## Which of the crystals of space group C2/m meets the volume per atom requirement

Among 13 crystals of space group C2/m, we look for one whose volume per atom equals 10.91 Å³ within 0.50 Å³. VASP 6.6.1 calculates the volume per atom at the PBEsol level for one candidate at a time.

Below, the table shows the mean atomic mass already available for all candidates.

| candidate | mean atomic mass (u) |
|---|---|
| InCu3Rh2O6 | 51 |
| GeSnTe2 | 112 |
| TiMo3C4 | 48 |
| Y3Sc4N7 | 39 |
| TaFePb2O6 | 75 |
| Ca4CoNiO6 | 31 |
| SrCaPd4As4 | 85 |
| ZrHf2TiN4 | 69 |
| NaLiPd6 | 84 |
| Co3NiSi8 | 38 |
| La2FeCoO6 | 49 |
| Co3Ni2 | 59 |
| ZrTiSn2S8 | 53 |

Earlier results for crystals of space group C2/m show that a higher mean atomic mass mostly goes with a larger volume per atom. This guides the choice of the next candidate. We start with TaFePb2O6, which gives 12.65 Å³. The result exceeds the target. We move to a lower mean atomic mass and take ZrHf2TiN4 (69 u), which yields 11.02 Å³. This crystal fits the target of 10.91 Å³, and the search stops here.